**Target uniaxial stress of Lu2ScAlO6 (C2/m): determination of the required strain along [010] under uniaxial stress**

At which strain along [010] under uniaxial stress does the uniaxial stress of Lu2ScAlO6 (C2/m) come to −7.63 GPa, within 0.80 GPa? This is answered by PBEsol calculations carried out in VASP 6.6.1. Runs are restricted to -3, -1.5, +1.5 and +3 %, and no other settings can be used.

At −1.5 %, a value of −3.98 GPa is obtained.

It is known that more stretching needs more tensile stress. With the current value too high, −3 % was therefore chosen next, and −8.09 GPa was obtained.

This is within the tolerance, and the search ends.

Interpolating between the runs, a value of exactly −7.63 GPa is expected at about −2.83 %.